The question is which biaxial strain in the (0001) plane brings the strain normal to the plane of CuAu3Sn4 (P-3m1) to 0.753 %, within 0.100 %. Runs with AM05 in SIESTA 5.4.2 are used to find it. Only the settings -2, -1, +1 and +2 % are accessible in the calculations.

Starting at +2 %, the calculation returns -1.144 %.

It is known that a crystal that is stretched in a plane usually gets thinner across it. With the current value too low, this fixes the side on which the next setting lies. The run at -1 % gave 0.740 %.

The target was 0.753 %, and this result lies within the tolerance. The search therefore ends.